Question: which of 12 crystals that contain iodine has a band gap of 1.982 eV, within 0.080 eV? The band gap is calculated for one candidate at a time with rev-vdW-DF2 in VASP.

For each candidate, the mean nearest-neighbour distance is already known from earlier calculations:

| candidate | mean nearest-neighbour distance (Å) |
|---|---|
| PbIF (P4/nmm) | 2.8335 |
| Al2PI (P-6m2) | 2.5255 |
| SbSI (Pnma) | 2.7250 |
| NiIBr (R3m) | 2.6176 |
| SbAsS2I2 (Pmc2_1) | 2.6244 |
| TlI (rock salt) | 3.4920 |
| Bi4IN (P3m1) | 2.8982 |
| CdPb2I6 (P3m1) | 3.1728 |
| GaCI (P-3m1) | 2.1869 |
| WAsI (P-6m2) | 2.6895 |
| SbI3 (R-3) | 3.0313 |
| SnPbI6 (R3) | 2.9601 |

Earlier results for crystals that contain iodine show that those with a larger mean nearest-neighbour distance mostly have a larger band gap. This guides the choice of candidates. A first calculation for Al2PI returns 0.000 eV. With the result too low, the search moves to CdPb2I6, whose mean nearest-neighbour distance is 3.1728 Å, a larger value. It yields 1.867 eV. Too low. Moving to a larger mean nearest-neighbour distance, the next candidate is TlI (3.4920 Å), which gives 1.957 eV. That matches the target of 1.982 eV, and the search ends after three runs.